# Selecting from crystals that contain gallium by band gap

The question is which of 12 crystals that contain gallium has a band gap of 1.764 eV, within 0.070 eV. The band gap is calculated for one candidate at a time with MS2 in GPAW 26.7.0. All calculations used structures that had previously been relaxed with PBE+D3(BJ). Values of mean atomic mass, already available for each candidate, are as follows.

```
candidate         mean atomic mass (u)
Al2GaB3N6 (Amm2)                 20.01
GaCuI4 (C2/m)                   106.81
Ga4Te3S (P3m1)                   86.72
GaTe (P6_3/mmc)                  98.66
GaTe (P6_3mc)                    98.66
GaBSbN (P-6m2)                   54.08
Ga4TeSe3 (P3m1)                  80.43
GaSBr (Pmmn)                     60.56
Ga2TeSe (P-3m1)                  86.50
GaSe (R3m)                       74.35
GaS (R3m)                        50.89
GaInSeS (P3m1)                   73.89
```

Earlier results for crystals that contain gallium show that those with a higher mean atomic mass mostly have a smaller band gap. This guides the choice of candidates.

For GaBSbN, the first candidate, the result is 0.000 eV. To bring the result up, a candidate with a lower mean atomic mass is needed. The next calculation is for Al2GaB3N6, with a mean atomic mass of 20.01 u, and gives 2.401 eV. Since the value exceeds the target, the next candidate should have a higher mean atomic mass. The calculation for GaS, whose mean atomic mass is 50.89 u, gives 1.723 eV. This satisfies the tolerance, so the crystal is the one sought. The search required three runs in total.